## Controlling the minimum direct gap of B7P3N4 (R3m) through the biaxial strain in the (0001) plane

The question addressed here was at which biaxial strain in the (0001) plane the minimum direct gap of B7P3N4 (R3m) would equal 1.16 eV to within 0.01 eV. It was answered with GFN1-xTB calculations in tblite. The grid of settings comprised -1.5, -0.75, 0, +0.75 and +1.5 % only.

A first calculation was made at 0 % and gave 1.05 eV.

As the first result lay below the target and its dependence on the setting was not yet known, the next run was made at -0.75 %. This gave 1.14 eV.

The change was in the right direction but insufficient. Continuing to -1.5 % gave 1.16 eV.

The result met the target of 1.16 eV within the tolerance, so no further runs were made.

For reference, the runs were collected in the table below, arranged in the sequence in which they were made.

```
strain (%)	minimum direct gap (eV)
0	1.05
-0.75	1.14
-1.5	1.16
```